The aim is the biaxial strain in the (001) plane at which BaSnO3 (cubic perovskite) has a band gap of 1.45 eV, to within 0.01 eV. Calculations use SCAN in VASP 6.6.1. The available settings are -0.5, 0, +0.5 and +1 %. No other setting can be run.

A first run at +0.5 % yields 1.36 eV. The value is too low. One run gives no direction, so the next run is at 0 %, giving 1.45 eV. Since the result is within the tolerance, the search ends.